The mean nearest-neighbour distance of MoS2 (P6_3/mmc) depends on the biaxial strain in the (0001) plane. We look for the setting that gives 2.410 Å, within 0.002 Å. Each run uses PBE+D3(BJ) in VASP 6.6.1. We can run the calculation only at -1, 0, +1 and +2 %.

The search starts at 0 %, with a result of 2.399 Å. Physics points the way here: stretching a crystal usually moves its atoms apart. With the value too low, we pick +2 %. The result is 2.413 Å.

The target lies between the results at 0 % and +2 %. So we try +1 %, between the two. It gives 2.405 Å. We find no suitable setting. The target of 2.410 Å falls between the results for the neighbouring settings +1 % and +2 %. Both lie outside the tolerance. Of the two, +2 % comes closest with 2.413 Å. Interpolating in a straight line, we estimate the target at about +1.6 %.